Screening crystals that contain iron for a target maximum instantaneous d-shell moment

The aim of this search is to find which of 11 crystals that contain iron has a maximum instantaneous d-shell moment of 1.908 μB, within 0.040 μB. The maximum instantaneous d-shell moment is calculated for one candidate at a time with PBEsol+DMFT in w2dynamics 1.1.5 on the bands of Quantum ESPRESSO 7.5. Before the present calculations, PBEsol had been used to relax the crystal structures. DMFT describes the paramagnet at 600 K. Earlier calculations provide the maximum lasting d-shell moment for every candidate, as set out in the following table.

```
candidate           max. lasting moment of a d shell (μB)
YFe2 (cubic Laves)                                    1.1
FeCoNi2 (P4/mmm)                                      2.3
GaFe2AgTe4 (P1)                                       2.7
FeNiPt2 (P2/m)                                        2.7
FeCo8 (I4/mmm)                                        1.7
FeNiAs (P-62m)                                        1.4
Mn2FeC6N6 (P-31m)                                     4.7
Fe2B (I4/mcm)                                         0.9
Fe3Mo (Cu3Au type)                                    0.5
Fe5Cu3 (R-3m)                                         2.2
Fe2CoPt (I4/mmm)                                      2.1
```

Earlier results for crystals that contain iron show that those with a larger maximum lasting d-shell moment mostly have a larger maximum instantaneous d-shell moment, and this guides the choice of candidates.

The search started from Fe2CoPt, for which the calculated maximum instantaneous d-shell moment is 2.545 μB.

The result lies above the target. Accordingly, YFe2 was selected, whose maximum lasting d-shell moment of 1.1 μB is smaller. Its calculation yielded 2.087 μB.

From a linear estimate through the last two points, a maximum lasting d-shell moment of about 0.7 μB is expected to meet the target. Fe3Mo, with 0.5 μB, lies closest, and it gave 1.867 μB.

Joining the last two results by a straight line gives a maximum lasting d-shell moment of about 0.6 μB for the target. Among those left, Fe2B (0.9 μB) is nearest, and its result was 1.929 μB.

As this agrees with the target of 1.908 μB, the crystal in question is the one sought, found after four runs.